It was to be determined which of 12 crystals that contain indium has a formation energy of −0.8120 eV/atom within 0.0300 eV/atom. Candidates were calculated one after the other using UPET at the PET-OMAD-S+D3(BJ) level. Known values of the mean atomic mass for the candidates are listed as follows.

| candidate | structure | mean atomic mass (u) |
|---|---|---|
| Al2In3As5 | Imm2 | 77.3 |
| ScGa2In3As6 | Cm | 81.5 |
| ZnIn2Se4 | Ama2 | 87.3 |
| AlIn5N6 | P3m1 | 57.1 |
| InB4As2N3 | Cm | 35.0 |
| In4GeP2Te | I-42m | 90.2 |
| InB5N6 | P-62m | 21.1 |
| InAlN2 | Pna2_1 | 42.5 |
| YSc2In2N5 | R3m | 47.8 |
| Zn2In2S5 | R3m | 57.9 |
| GaIn2Sb2As | Imm2 | 103.0 |
| InAs | wurtzite | 94.9 |

Since, for crystals that contain indium, a higher mean atomic mass has mostly been accompanied by a higher formation energy in earlier results, candidates are chosen with this in view.

A first calculation for ZnIn2Se4 gave −0.5000 eV/atom. A result above the target was obtained, so Zn2In2S5 was selected, having a lower mean atomic mass of 57.9 u. The calculation gave −0.7021 eV/atom. A linear estimate from the last two results placed the target at a mean atomic mass of about 41.9 u. The nearest candidate left was InAlN2 (42.5 u), which gave −0.8095 eV/atom. The value of −0.8095 eV/atom for InAlN2 satisfies the target of −0.8120 eV/atom. This concluded the search after three runs.